For NiCu (WC type), the pressure giving a density of 9.261 g/cm³, within 0.020 g/cm³, was sought. The runs used PBE in GPAW. Runs were available for 0, 2.5, 5 and 7.5 GPa, and only for these.

At 0 GPa, the starting point, the result was 8.908 g/cm³. 5 GPa was run next and gave 9.158 g/cm³. It lay on the side indicated by physics, since pressure raises the density and the value so far had been too low. The straight line through the last two points crossed the target at about 7.1 GPa. At 7.5 GPa, the nearest setting, the result was 9.273 g/cm³. The search ended here, since the result was within the tolerance.

The following table records every run in the order it was made.

| pressure (GPa) | density (g/cm³) |
|---|---|
| 0 | 8.908 |
| 5 | 9.158 |
| 7.5 | 9.273 |